For ZnS (P6_3mc), the biaxial strain in the (0001) plane is sought at which the density equals 4.33 g/cm³ to within 0.01 g/cm³. The density is calculated with PET-OMAD-S using UPET 0.3.1. Calculations could be carried out only at the following settings: -3, -2, -1 and 0 %.

The series began at 0 %, with a result of 4.21 g/cm³.

Given that stretching a crystal usually lowers its density, a value that is too low indicates on which side the next setting should lie. Accordingly, −2 % was chosen and gave 4.33 g/cm³.

The target is thus met within the tolerance, and the search concludes.